Goal: a shear modulus of 32.67 GPa, within 3.00 GPa, among 12 crystals that contain aluminium. Method PBEsol, program VASP, one crystal per run. Candidates with their formation energy, as calculated before:

| candidate | structure | formation energy (eV/atom) |
|---|---|---|
| ScAl2Ag3O6 | C2/m | -2.13 |
| ScAl3N4 | P-43m | -1.47 |
| Al2GaBN4 | I-42m | -1.11 |
| CsAlC2O6 | R-3 | -2.02 |
| SrAlS2F | P4/mmm | -2.09 |
| Al4AsP3 | Amm2 | -0.54 |
| AlIn3P4 | I-42m | -0.29 |
| ZnAl2O4 | spinel | -2.74 |
| ScAlO3 | Cm | -3.24 |
| Al5SbAs4 | I-4m2 | -0.35 |
| MgZrAl2O6 | P4/mmm | -2.80 |
| AlGa2InP4 | I-42m | -0.39 |

Earlier results for crystals that contain aluminium show that a higher formation energy mostly goes with a lower shear modulus. This guides the choice of candidates here.

First candidate: MgZrAl2O6. Shear modulus: 121.89 GPa.

Above target. The next candidate, AlIn3P4, has a higher formation energy of -0.29 eV/atom and returns 35.28 GPa.

That meets the target of 32.67 GPa, so this crystal is the one looked for. Stopped after two runs.